**Adjustment of pressure to obtain a prescribed mean nearest-neighbour distance for SiO2 (P3_121)**

It is to be determined at which pressure the mean nearest-neighbour distance of SiO2 (P3_121) reaches 1.612 Å, within 0.001 Å. This is answered by calculations with PET-OMAD-S in UPET 0.3.1. Calculations can be performed only at 0, 2, 4 and 8 GPa.

The first run is made at 0 GPa and gives 1.621 Å. Because pressure usually brings the atoms closer together and the current value is too high, 4 GPa is chosen for the next run. It yields 1.617 Å.

A linear estimate places the target at about 9.0 GPa. Since 8 GPa is the nearest setting available, the next run is made there, with a result of 1.613 Å. This is within the tolerance around the target of 1.612 Å, and the search is ended after three runs.